# The lattice parameter c of Ba2SrO3 (P-3m1) as a function of pressure, with a search for a target value

Using SevenNet-l3i5 in SevenNet, I searched for the pressure that gives Ba2SrO3 (P-3m1) a lattice parameter c of 9.4413 Å, within 0.0070 Å. Only the settings 0, 1, 2, 3 and 4 GPa can be calculated here.

The first run, at 0 GPa, gives 9.5164 Å. The value so far is too high. Since pressure usually shortens the lattice parameters, I moved to 1 GPa, which gave 9.4779 Å. The last two runs, joined by a straight line, point to about 2.0 GPa. I take 2 GPa as the nearest setting and obtain 9.4419 Å. That is close enough to the target of 9.4413 Å, and the search ends here.